**Finding the pressure at which SnPb2Se3 (Pmmm) reaches a given volume per atom**

We want to find the pressure that brings the volume per atom of SnPb2Se3 (Pmmm) to 24.2 Å³, with a tolerance of 0.1 Å³, using PBEsol calculations in VASP 6.6.1. In this exercise the calculations can be carried out only at the settings 0, 1.5, 3 and 4.5 GPa, so the answer must be chosen from among these values.

We begin at 4.5 GPa and obtain 23.2 Å³.

So far the value is too low. Since pressure lowers the volume per atom, the next setting should lie on the side that corrects this, and we therefore try 3 GPa, which gives 23.7 Å³.

The straight line through the two latest runs meets the target at about 1.5 GPa. Taking the nearest available setting, 1.5 GPa, we find 24.2 Å³.

That is close enough to 24.2 Å³ to meet the tolerance, and the search is therefore finished.